Among 9 crystals that contain fluorine, a crystal with an effective hole mass of 1.2 mₑ (tolerance 0.1 mₑ) is sought. Each candidate is calculated separately with r2SCAN in the unnamed plane-wave code.

For each candidate, the minimum direct gap from earlier calculations is as follows.

```
candidate	minimum direct gap (eV)
Ba2CdSe2F2 (P-4m2)	2.4
NiF2 (rutile)	3.1
CsPbF3 (cubic perovskite)	3.2
CaMgBiF (P4/nmm)	1.2
CsLiZnF4 (P4/mmm)	6.0
ZrIn2F6 (C2/m)	3.3
BaF2 (Pnma)	7.7
Tl2SiF6 (Fm-3m)	5.4
CaF2 (fluorite)	8.3
```

Selection rule, valid for crystals that contain fluorine: a larger minimum direct gap mostly indicates a larger effective hole mass, according to earlier results. Candidate 1: BaF2. Calculated effective hole mass: 2.4 mₑ. To lower the result, Tl2SiF6 is chosen, whose minimum direct gap is smaller (5.4 eV). Its value is 1.2 mₑ. The result agrees with the target of 1.2 mₑ within the tolerance. This crystal is therefore the one sought, found after two runs.